**The minimum direct gap of crystals of space group P3m1 and the choice of a candidate**

One at a time, candidates from 11 crystals of space group P3m1 are calculated with HSE06 in VASP 6.6.1 until one shows a minimum direct gap of 0.497 eV, within 0.080 eV. Before these calculations, the structures were relaxed with r2SCAN.

The search can draw on the mean atomic mass of each candidate, already known and given in the table below.

```
candidate	mean atomic mass (u)
ScAl5N6	22.0
Al3GaIn2P6	47.2
Al3Ga3Sb5As	81.2
AlIn2As3	80.2
ZnCd2Hg3Te6	138.1
Al3SbP2	44.1
GaIn2AsP2	72.7
Zn3HgTe2Se2	101.2
CdSiSbN	69.1
Ga2BP3	40.5
ZnCd3S4	66.4
```

For crystals of space group P3m1, previous results indicate that the minimum direct gap is mostly smaller where the mean atomic mass is higher. The search uses this to select candidates. First, AlIn2As3 is calculated. Its minimum direct gap comes out as 0.993 eV. The result is too high. The next candidate therefore has a higher mean atomic mass: Zn3HgTe2Se2, at 101.2 u, which gives 0.454 eV. This crystal is therefore the one sought, and the search ends.